**Finding the biaxial strain in the (001) plane at which Zr2HfTiO8 (P-1) reaches a target in-plane stress**

The aim is the biaxial strain in the (001) plane that brings the in-plane stress of Zr2HfTiO8 (P-1) to -11.52 GPa, within 1.00 GPa. Calculations with PBEsol in VASP 6.6.1 answer this. Computations were restricted to -3, -1.5, +1.5 and +3 %.

A first run at +1.5 % gives 4.90 GPa. -1.5 % is chosen next because the value is too high and more stretching needs more tensile stress. It gives -5.39 GPa. A straight line through the last two runs reaches the target at about -3.3 %. The nearest available setting, -3 %, gives -11.24 GPa. This meets the target within tolerance, which ends the search.